Biaxial strain in its plane as a control parameter for the band gap of Hf2SnSe3S3 (single layer)

Calculations with PBEsol in PySCF are used to locate the biaxial strain in its plane at which Hf2SnSe3S3 (single layer) has a band gap of 0.47 eV, within 0.01 eV. Structural relaxation preceded these calculations and was performed with r2SCAN. Calculations are available only at -3, -1.5, 0, +1.5 and +3 %.

The initial run is made at 0 % and gives 0.43 eV. The result lies below the target. To find out which way to move, a second run is made at +3 %, giving 0.55 eV. From a linear estimate through the last two points, the target lies at about +1.0 %. The next run therefore uses +1.5 % and gives 0.49 eV. The neighbouring settings 0 % and +1.5 % give results on either side of 0.47 eV, both outside the tolerance. No setting in the search satisfies it. The best available is +1.5 %, with 0.49 eV, while a linear estimate puts the target at about +1.0 %.